The aim was to find the biaxial strain in the (100) plane at which the mean nearest-neighbour distance of MgWO4 (P2/c) reached 1.8795 Å, within 0.0004 Å. This was done with PBEsol calculations in VASP. Only the settings -0.8, 0, +0.8 and +1.6 % were available for the runs.

The search began at 0 %, which gave 1.8824 Å. At this stage the result was too high. It is known that stretching a crystal usually moves its atoms apart, so the search moved to -0.8 %. There the value was 1.8796 Å. Since this fell within the tolerance, the search stopped after two runs.